Our goal is a crystal with a minimum direct gap of 0.74 eV, allowing 0.10 eV either way. There are 8 crystals that contain caesium to choose from, and each calculation, done with revPBE in GPAW, covers one of them. The atomic positions and cell shapes were taken from a relaxation with r2SCAN.

Each candidate's mean atomic mass is known in advance and listed here.

| candidate | mean atomic mass (u) |
|---|---|
| CsAuCl3 (I4/mmm) | 87 |
| Cs2YAgBr6 (Fm-3m) | 94 |
| Cs2AgBiBr6 (Fm-3m) | 106 |
| Cs2AgSbBr6 (Fm-3m) | 97 |
| CsAuBr3 (I4/mmm) | 114 |
| CsAuI3 (I4/mmm) | 142 |
| Cs2NaYCl6 (Fm-3m) | 59 |
| Cs2SnI6 (Fm-3m) | 127 |

Earlier results for crystals that contain caesium show that those with a higher mean atomic mass mostly have a smaller minimum direct gap. We use this to guide the choice.

We start with Cs2AgBiBr6, which gives 2.33 eV. That's above the target. Next is CsAuI3, whose mean atomic mass is higher at 142 u, and it gives 0.73 eV. The result is close enough, so the search can stop here with this crystal.